The question is which of 11 crystals of space group C222 has a Fermi velocity of 3.6 ×10⁵ m/s, within 0.3 ×10⁵ m/s. The Fermi velocity is calculated with r2SCAN in VASP, one candidate at a time. Earlier calculations give the following volumes per atom for the candidates:

<table>
<tr><th>candidate</th><th>volume per atom (Å³)</th></tr>
<tr><td>GaInSb2</td><td>25.6</td></tr>
<tr><td>V2H</td><td>9.7</td></tr>
<tr><td>InBSb2</td><td>22.7</td></tr>
<tr><td>V2O</td><td>11.0</td></tr>
<tr><td>InAlSb2</td><td>25.6</td></tr>
<tr><td>Ti2SiGe</td><td>16.5</td></tr>
<tr><td>SiGeSn2</td><td>22.3</td></tr>
<tr><td>InPd2Ge</td><td>17.4</td></tr>
<tr><td>V2Cl</td><td>15.0</td></tr>
<tr><td>GaAlSb2</td><td>23.5</td></tr>
<tr><td>SiGePb2</td><td>24.9</td></tr>
</table>

For crystals of space group C222, previous results suggest that the volume per atom and the Fermi velocity tend to rise together. So a candidate with a larger volume per atom is likely to have a higher Fermi velocity as well.

The first candidate is InAlSb2, and its Fermi velocity comes out at 10.6 ×10⁵ m/s.

That is too high, so the next candidate should have a smaller volume per atom: Ti2SiGe, with 16.5 Å³. It gives 3.8 ×10⁵ m/s.

So this crystal is the one, found after two runs.